Which of 8 crystals of space group P4/mmm that contain tin has a maximum zone-centre phonon frequency without LO shift of 159.22 cm⁻¹, within 5.00 cm⁻¹? To answer this, the maximum zone-centre phonon frequency without LO shift is computed for each candidate in turn, with PET-OMAD-S in UPET 0.3.1. For each candidate, the mean atomic mass is known in advance. The values are:

```
candidate,mean atomic mass (u)
CaTl2Sn,141.9
Cd3SnTe4,120.8
CaLi2HfSn4,88.4
Cd3SnSe4,96.5
Ca2CdSnS4,54.9
CdSnSe2,97.3
Cd3SnS4,73.0
KLaSn2Se6,88.9
```

In selecting candidates, use was made of the observation that crystals of space group P4/mmm that contain tin with a higher mean atomic mass mostly have a lower maximum zone-centre phonon frequency without LO shift, according to earlier results. The search begins with Cd3SnTe4, which gives 127.14 cm⁻¹. This result is too low, so a crystal with a lower mean atomic mass is taken next: CdSnSe2, with 97.3 u. It gives 133.42 cm⁻¹. Since the result is too low, CaLi2HfSn4 is chosen next for its lower mean atomic mass of 88.4 u. Its calculated value is 330.91 cm⁻¹. A linear estimate from the last two results places the target near a mean atomic mass of 96.1 u. The closest remaining candidate is Cd3SnSe4 (96.5 u), which gives 157.32 cm⁻¹. This crystal is therefore the one sought.